## Screening crystals of space group R-3m that contain phosphorus by electron–phonon coupling constant

Problem: which of 9 crystals of space group R-3m that contain phosphorus has an electron–phonon coupling constant of 1.3, within 0.1? The electron–phonon coupling constant is calculated with PBEsol in the unnamed code, one candidate at a time.

The following table lists the Drude plasma energy of each candidate, known from earlier calculations.

| candidate | Drude plasma energy (eV) |
|---|---|
| Al2PN | 5.765 |
| In2AsP | 6.703 |
| Ga2SbP | 7.860 |
| In2SbP | 6.593 |
| Sc2PSe | 4.574 |
| Al2SbP | 6.657 |
| Mg2Ni3P | 4.945 |
| AlInP2 | 5.480 |
| Hf2PC | 5.250 |

Earlier results for crystals of space group R-3m that contain phosphorus show that those with a higher Drude plasma energy mostly have a larger electron–phonon coupling constant. This guides the choice of the next candidate.

Al2SbP is calculated first and gives 0.8.

The value is below the target. The next candidate, Ga2SbP, has a higher Drude plasma energy of 7.860 eV and yields 1.3.

This is the crystal that was looked for. The search took two runs.